Using GPAW with PBE, several runs were made to find the biaxial strain in the (001) plane at which SiGe2C (P-4m2) has a density of 4.49 g/cm³, allowing a difference of 0.02 g/cm³. No settings other than -3, -1.5, 0, +1.5 and +3 % can be used in the calculations.

At 0 %, the first calculation gives 4.55 g/cm³. Because stretching a crystal usually lowers its density, and the value at this point is too high, it makes sense to move to +3 %. This run gave 4.37 g/cm³. Following a straight line through the last two points, the target should be reached at about +1.0 %. At +1.5 %, the closest setting available, the result is 4.46 g/cm³. No setting gives a result within the tolerance. The settings 0 % and +1.5 % are next to each other, and the target of 4.49 g/cm³ falls between their results. Of the two, +1.5 % comes closest with 4.46 g/cm³, and a linear interpolation places the target at roughly +1.0 %.